The task is to set the pressure so that the reflectance at 589 nm of CO2 (rutile) is 6.3 %, give or take 0.1 %. We use LAK calculations in VASP. The structures used here come from an earlier relaxation with HSE06+D3. Only the following settings are possible for the runs: 0, 2, 4 and 8 GPa.

We begin with a run at 0 GPa. It gives 4.0 %. The search started at one end of the range, and the result was too low. That leaves only the settings on one side. I chose 2 GPa for the next run. The result was 4.9 %. The last two runs give a linear estimate of about 5.1 GPa. The nearest available setting is 4 GPa. It gives 5.5 %. Fitting a straight line to the last two runs, we expect the target at about 6.7 GPa. We run at 8 GPa, as close as we can get. The result is 6.3 %. This is within the tolerance of the target, so the search ends.